## Tuning the lattice parameter c of TiSi (Pnma) through the share of Si replaced by Ge

This section searches for the share of Si replaced by Ge at which TiSi (Pnma) has a lattice parameter c of 5.009 Å, within 0.002 Å. The runs use PBE in GPAW. Results are available for 0, 6.25, 12.5 and 25 %, and nowhere in between.

The first run, at 25 %, gives 5.040 Å. A first run at the edge of the range gave a value that was too high. Because settings remain on one side only, 6.25 % is tried next. It gives 5.019 Å. The change went the right way and fell short, so the search continues to 0 %, where the result is 5.010 Å. This is within the tolerance, so the search ends here.